Finding the biaxial strain in the (0001) plane that gives WMoSe4 (P-6m2) a chosen mean nearest-neighbour distance

We want the biaxial strain in the (0001) plane at which WMoSe4 (P-6m2) has a mean nearest-neighbour distance of 2.5315 Å. A deviation of up to 0.0007 Å is acceptable. The calculations use LDA in SIESTA. Only the settings -0.75, 0, +0.75 and +1.5 % are open to us.

First run: at +1.5 %, the result is 2.5410 Å. So far the value is too high. We know that stretching a crystal usually moves its atoms apart. The search therefore moves to 0 %. The result is 2.5314 Å. This meets the target within the tolerance. The search took two runs.